Candidates for a given Young's modulus from crystals of three elements

Among 15 crystals of three elements, which one has a Young's modulus of 173.71 GPa? The tolerance is 7.00 GPa. Candidates are calculated one after another with SevenNet-0 in SevenNet 0.13.0.

The candidates and their volumes per atom, known from earlier calculations, are shown in the table below.

\begin{tabular}{lrr}
\hline
candidate & structure & volume per atom (Å³) \\
\hline
ZnCo3C & Pm-3m & 10.46 \\
Si7GeC8 & R3m & 10.71 \\
Ba3Zr2O7 & I4/mmm & 16.66 \\
TiTaW2 & P4mm & 16.46 \\
K2TiF6 & P-3m1 & 15.61 \\
MgZnS2 & P4/mmm & 17.31 \\
Al8Cu3Ir & C2 & 15.12 \\
Li2MgAg & P4/mmm & 18.12 \\
Al4As3P & P3m1 & 22.85 \\
Si3Sn3N8 & C2 & 12.51 \\
MnCdTe2 & P3m1 & 34.23 \\
Ba2NbO4 & I4/mmm & 16.77 \\
Al2NiPt & I4/mmm & 13.42 \\
Mg5Cd2O7 & C2/m & 10.90 \\
Si6Ge3C & Cm & 19.06 \\
\hline
\end{tabular}

Earlier results for crystals of three elements show that those with a larger volume per atom mostly have a lower Young's modulus. This trend guides the choice of candidates.

The search begins with Al2NiPt, which gives a Young's modulus of 63.85 GPa.

This is too low. A crystal with a smaller volume per atom is next: ZnCo3C, with 10.46 Å³. It gives 207.45 GPa.

The target is estimated at a volume per atom of about 11.16 Å³ by a straight line through the last two points, and Mg5Cd2O7, with 10.90 Å³, is the closest remaining choice. It gives 171.03 GPa.

The tolerance is met by this crystal. The search took three runs in total.